The strain normal to the plane of ZrHfSe3S (P3m1) was to be brought to 0.27 %, within 0.06 %, by choice of the biaxial strain in the (0001) plane. The runs used PBE+D3(BJ) in GPAW 26.7.0. Runs were possible only at the following settings: -1.5, -0.75, +0.75 and +1.5 %.

The run at +1.5 % came first and gave −0.62 %.

Because a crystal that is stretched in a plane usually gets thinner across it and the value so far was too low, the setting −0.75 % was tried next. It gave 0.29 %. The value lay within the tolerance, which ended the search.